**Which of the films with (0001) faces has the wanted work function**

The search covers 13 films with (0001) faces. The goal is a work function of 5.2 eV, within 0.1 eV. Each candidate is calculated in turn with PBEsol in Quantum ESPRESSO 7.5. Earlier calculations give the mean nearest-neighbour distance for each candidate. They are listed below.

```json
[
  {"candidate": "Sc2Zr3(0001)", "crystal structure": "–", "film": "13 Å, Sc at the surface", "mean nearest-neighbour distance (Å)": 3.091},
  {"candidate": "MoSi2(0001)", "crystal structure": "P6_222", "film": "11.0 Å", "mean nearest-neighbour distance (Å)": 2.493},
  {"candidate": "Pb(0001)", "crystal structure": "hcp", "film": "8.8 Å", "mean nearest-neighbour distance (Å)": 3.439},
  {"candidate": "La(0001)", "crystal structure": "P6_3/mmc", "film": "20.6 Å", "mean nearest-neighbour distance (Å)": 3.554},
  {"candidate": "Cu3Sn(0001)", "crystal structure": "P6_3/mmc", "film": "6.4 Å", "mean nearest-neighbour distance (Å)": 2.616},
  {"candidate": "In(0001)", "crystal structure": "P6_3/mmc", "film": "5.4 Å", "mean nearest-neighbour distance (Å)": 3.297},
  {"candidate": "Ge(0001)", "crystal structure": "P6_3/mmc", "film": "5.0 Å", "mean nearest-neighbour distance (Å)": 2.815},
  {"candidate": "TiNiO3(0001)", "crystal structure": "R-3", "film": "18.1 Å", "mean nearest-neighbour distance (Å)": 1.890},
  {"candidate": "CuAu2(0001)", "crystal structure": "P-3m1", "film": "13.2 Å", "mean nearest-neighbour distance (Å)": 2.645},
  {"candidate": "Al3Cu2(0001)", "crystal structure": "P-3m1", "film": "15.0 Å", "mean nearest-neighbour distance (Å)": 2.470},
  {"candidate": "Ni(0001)", "crystal structure": "hcp", "film": "12.1 Å", "mean nearest-neighbour distance (Å)": 2.436},
  {"candidate": "Ti(0001)", "crystal structure": "hcp", "film": "13.8 Å", "mean nearest-neighbour distance (Å)": 2.747},
  {"candidate": "LiAu(0001)", "crystal structure": "–", "film": "10 Å, Au at the surface", "mean nearest-neighbour distance (Å)": 2.584}
]
```

The candidates are films with (0001) faces. In earlier results for such crystals, a larger mean nearest-neighbour distance mostly went with a smaller work function. This rule guides the search.

In(0001) goes first and gives 4.1 eV. That is too low. The next candidate has a smaller mean nearest-neighbour distance. It is CuAu2(0001), at 2.645 Å, and it gives 5.0 eV. A straight line through the last two results puts the target at a mean nearest-neighbour distance of about 2.500 Å. Of the candidates left, MoSi2(0001) is closest, at 2.493 Å. It gives 4.3 eV. This is a step away from the target, contrary to the rule of thumb. The mean nearest-neighbour distance of MoSi2(0001) did not predict it well. The search continues. As the value is too low, the next candidate should have a smaller mean nearest-neighbour distance. For TiNiO3(0001), with 1.890 Å, the calculation gives 6.7 eV. The linear estimate from the last two results is a mean nearest-neighbour distance of about 2.267 Å. Among the remaining candidates, Ni(0001) is nearest, with 2.436 Å. The result is 5.2 eV. This is the crystal that was sought. The search ends.